Using revPBE+D3(BJ) calculations in Quantum ESPRESSO 7.5, one crystal at a time, we look among 13 crystals that contain gallium for a band gap of 0.73 eV, within 0.10 eV. We start from structures that had already been relaxed with PBE. The table below gives the mean atomic mass of each candidate, which is known in advance.

| candidate | structure | mean atomic mass (u) |
|---|---|---|
| GaBP2 | P-4m2 | 35.6 |
| GaAlAs2 | R3m | 61.6 |
| GaAlN2 | P-4m2 | 31.2 |
| AlGaO3 | C2/m | 28.9 |
| Ga4In3As7 | R3m | 82.0 |
| GaInSbP | Pmm2 | 84.3 |
| Al3Ga4As7 | R3m | 63.2 |
| GaAlP2 | R3m | 39.7 |
| GaBiO4 | P3_121 | 57.1 |
| GaAlSb2 | R3m | 85.1 |
| Al4GaP5 | I-4m2 | 33.3 |
| GaAlSb2 | P-4m2 | 85.1 |
| AlGa3Au4O8 | P-3m1 | 72.0 |

For crystals that contain gallium, earlier results indicate that mean atomic mass and band gap mostly run against each other. A higher mean atomic mass tends to mean a smaller value of band gap, and we let this steer the search.

The first candidate is GaBiO4, and its band gap comes out as 1.07 eV.

This is too high, so we turn to a crystal with a higher mean atomic mass: Al3Ga4As7, whose mean atomic mass is 63.2 u. It gives 0.68 eV.

This crystal is therefore the one we were looking for.